**Finding the pressure at which SiC (zinc blende) reaches a wanted density**

For SiC (zinc blende), we ask which pressure gives a density of 3.263 g/cm³, with a tolerance of 0.010 g/cm³, and answer it with PBEsol runs in Quantum ESPRESSO 7.5. Runs can be performed at 0, 5, 10 and 15 GPa, but not at any intermediate setting.

At 0 GPa, the first result is 3.221 g/cm³.

Given that pressure raises the density, we step from a result that is too low to 5 GPa. There we find 3.291 g/cm³. The target of 3.263 g/cm³ lies between the results for 0 GPa and 5 GPa, which are neighbouring settings, but neither is within the tolerance. The closest is 5 GPa, with 3.291 g/cm³. A straight line between the two results reaches the target at about 3.0 GPa.